Calculations with PBE+D4 in VASP were used to find the biaxial strain in the (001) plane giving AlInAs2 (P-4m2) a mean nearest-neighbour distance of 2.5136 Å, within 0.0010 Å. The set of settings was fixed in advance at 0, +0.75, +1.5 and +2.25 %, so runs could be made at these values only.

At 0 %, the first run gave 2.5107 Å. The next setting, +0.75 %, was chosen on the side indicated by the fact that stretching a crystal usually moves its atoms apart, as the value so far was too low. It gave 2.5167 Å. The search stopped here with no setting inside the tolerance. The target, 2.5136 Å, lay between the results of the adjacent settings 0 % and +0.75 %, and neither was within the tolerance. Of the two, 0 % was closer, with 2.5107 Å. A straight line between the results met the target at about +0.36 %.